Biaxial strain in the (0001) plane as a route to a target volume per atom in S (P3_221)

To find the biaxial strain in the (0001) plane that brings the volume per atom of S (P3_221) to 24.1 Å³ within 0.1 Å³, runs with rev-vdW-DF2 in VASP 6.6.1 are made at several settings. Runs could be performed at -0.75, 0, +0.75 and +1.5 % and at no other settings.

To begin with, a run at 0 % gives 23.4 Å³. The value so far was too low. Since stretching a crystal usually gives it more volume, the next run moved to +0.75 %, which gave 23.8 Å³. On a straight line through the two latest results, the target falls at about +1.31 %, and the run at +1.5 %, the nearest available setting, gives 24.1 Å³. That result is within the tolerance, and no further runs were needed.